We want to find the pressure at which the density of Zn2Al2O5 (P6_3/mmc) reaches 4.921 g/cm³, within 0.010 g/cm³. To answer this, we run calculations with PBEsol+D3(BJ) in SIESTA. The calculations are possible at 0, 4, 8 and 12 GPa and at no other setting.

The search starts at 0 GPa, where the result is 4.825 g/cm³. So far the result is too low. We know that pressure raises the density. This points to 4 GPa, which yields 4.926 g/cm³.

The result falls within the tolerance, so no further run is needed. If we interpolate between the runs, we find that exactly 4.921 g/cm³ lies at about 3.80 GPa.